**A target formation energy among crystals that contain indium**

Let's find which of 13 crystals that contain indium reaches a formation energy of -0.38 eV/atom, within 0.06 eV/atom. The formation energy of each candidate comes from PBE in CP2K, one at a time. What we already know for every candidate is the mean atomic mass, listed here.

\begin{tabular}{lrr}
\hline
candidate & structure & mean atomic mass (u) \\
\hline
InBC & P6\_3/mmc & 45.88 \\
AlGa2In3As3P3 & P31c & 69.05 \\
ScInO3 & cubic perovskite & 41.55 \\
GaIn2N3 & Cm & 56.90 \\
Hf2Ga2InN5 & R-3m & 68.13 \\
AlGa2In2P5 & R3m & 55.09 \\
InBBi2 & R3m & 135.90 \\
Sc2AlInN4 & P3m1 & 35.97 \\
ScAl2InN4 & R3m & 33.72 \\
In2B2AsN3 & Pmm2 & 46.03 \\
AlGa6InN8 & P-42m & 42.01 \\
Sc2GaInS6 & R3 & 46.68 \\
InTe & NiAs type & 121.21 \\
\hline
\end{tabular}

The choice is guided by earlier results for crystals that contain indium, in which a higher mean atomic mass mostly came with a higher formation energy.

1. So we try ScAl2InN4 first, and the formation energy is -0.89 eV/atom.
2. The value is below the target, so we move to AlGa2In2P5, with its higher mean atomic mass of 55.09 u. It gives -0.38 eV/atom.

So this crystal is the match, and the search ends after two runs.